**Searching crystals that contain platinum for a target Young's modulus**

This page records a search among 14 crystals that contain platinum for a Young's modulus of 39 GPa (tolerance 4 GPa). Calculations were done one by one with SevenNet-0 in SevenNet.

From earlier calculations I have the volume per atom for every candidate:

```
candidate	volume per atom (Å³)
PtAs2 (Pa-3)	18.5
MnFeCo5Pt (Pmmm)	11.6
Nb7Pt6 (R-3m)	17.2
Fe2Co3Ni6Pt (Pm)	11.3
AgPtMo2 (Pmm2)	15.8
MnCoNiPt (Pmmm)	12.5
HfPtBi (I4mm)	23.1
Al3NiPt (P3m1)	15.1
MnCo3Ni2Pt2 (C2/m)	12.4
MnCo9PtRu (P3m1)	11.4
Fe2CoPt (Pmmm)	12.3
Co6PdPt (P4/mmm)	12.1
Al6Co2Pt2RhRu (I4mm)	13.3
PtSnS4 (Imma)	23.2
```

I chose the next candidate using a trend from earlier results for crystals that contain platinum: where the volume per atom is larger, the Young's modulus is mostly lower.

The first candidate is HfPtBi, and its Young's modulus comes out as 62 GPa.

Above the target, so I went to a larger volume per atom. PtSnS4 (23.2 Å³) gives 37 GPa.

That matches the target of 39 GPa within the tolerance, so this crystal is the one, found after two runs.